This search uses WC in SIESTA 5.4.2 to calculate the longitudinal speed of sound of 9 crystals that contain platinum, one at a time, until one comes to 3.73 km/s within 0.04 km/s.

Earlier calculations already give the volume per atom of each candidate:

```
candidate             volume per atom (Å³)
CuPtSn2 (P-3m1)                      19.57
Pd3Pt (Cu3Au type)                   14.72
InPt3 (Cu3Au type)                   16.11
Al2Pt (antifluorite)                 17.50
PdPt3 (Cu3Au type)                   14.94
Ga2Pt (antifluorite)                 17.66
Pt3Ru (Cu3Au type)                   14.68
PtTeS (F-43m)                        24.58
Li2Pt (P6/mmm)                       13.38
```

Previous results for crystals that contain platinum point to a simple pattern. Where the volume per atom is larger, the longitudinal speed of sound is mostly lower, and the search follows that.

For the first candidate, PdPt3, the calculated longitudinal speed of sound is 4.27 km/s. That is too high, so a crystal with a larger volume per atom is next: Ga2Pt, whose volume per atom is 17.66 Å³. It gives 3.70 km/s. This is the crystal we were looking for, found after two runs.